To find the pressure at which BaClF (P4/nmm) attains a band gap of 5.957 eV, within 0.008 eV, we performed a series of LAK calculations with VASP 6.6.1. Prior to these calculations, the crystal structures were relaxed with PBEsol. Since runs are possible only at 0, 1.5, 3 and 6 GPa, the answer is restricted to these values.

The first calculation, at 0 GPa, gives 5.993 eV. With the first run at the edge of the range giving too high a value, the search could continue in one direction only, and the run at 3 GPa then gave 5.920 eV.

From a linear estimate through the previous two runs, the target should lie at about 1.5 GPa. The closest setting that can be used is 1.5 GPa, and it gives 5.958 eV. This value lies within the tolerance, so the search was complete after three runs.